Question: at which biaxial strain in the (010) plane does the in-plane stress of Mg3ZnS4 (C2/m) reach −3.8 GPa, within 0.4 GPa? Calculations with PET-OMat-S in UPET are used to answer it. The settings at which a run can be performed are -2.4, -1.2, +1.2 and +2.4 %, and no intermediate values are available.

Run 1 is made at +1.2 %. Result: 1.7 GPa. −2.4 % is chosen next because the value so far is too high and more stretching needs more tensile stress. It gives −4.1 GPa. This meets the target of −3.8 GPa within the tolerance, and the search is complete after two runs.